**Adjusting the strain along [110] under uniaxial stress to bring SiGe (zinc blende) to a target volume per atom**

At what strain along [110] under uniaxial stress does the volume per atom of SiGe (zinc blende) reach 21.17 Å³, within 0.01 Å³? To be settled by PBEsol calculations in VASP 6.6.1. Possible settings for the runs: -0.5, 0, +0.5 and +1 % only.

Run 1, at 0 %, gives 21.24 Å³. The result is too high, and stretching a crystal usually gives it more volume. Moved to −0.5 % accordingly, which gives 21.17 Å³. Inside the tolerance, so search finished. Total: two runs.